We look for a crystal with a lattice thermal conductivity at 300 K of 6.3 W/(m K), give or take 0.4 W/(m K), among 13 crystals of space group R-3m that contain nitrogen. Each candidate is calculated in turn with PET-OMAD-S in UPET. The table below gives the transverse speed of sound for each candidate, taken from earlier calculations.

```
candidate   transverse speed of sound (km/s)
ScAl2GaN4                               5.68
MgGeN2                                  5.28
InAlN2                                  4.41
Sc2GaInN4                               3.77
Sc2AlIn2N5                              4.26
YScAl2N4                                5.09
Sc2AlInN4                               4.58
ScGaN2                                  4.11
ScAl2InN4                               5.02
YSc2InN4                                4.38
Sc2GaIn2N5                              3.66
YSc2In2N5                               4.14
GaAlN2                                  5.23
```

For crystals of space group R-3m that contain nitrogen, earlier calculations show that the lattice thermal conductivity at 300 K is mostly higher where the transverse speed of sound is higher. We made use of this trend when choosing candidates. Our first candidate, Sc2AlInN4, gives a lattice thermal conductivity at 300 K of 8.6 W/(m K). The result is above the target. We therefore pick Sc2AlIn2N5, whose transverse speed of sound is lower at 4.26 km/s, and obtain 7.4 W/(m K). A linear estimate from the last two results gives a transverse speed of sound of about 3.97 km/s. The closest remaining candidate is ScGaN2, at 4.11 km/s. It gives 11.0 W/(m K). With ScGaN2 the value went the wrong way, contrary to the rule of thumb. This shows that the transverse speed of sound alone does not decide the result, and the search goes on. Since the value is too high, the next choice is Sc2GaIn2N5, with a lower transverse speed of sound of 3.66 km/s. Its result is 6.2 W/(m K). Since this crystal meets the target, we stop here.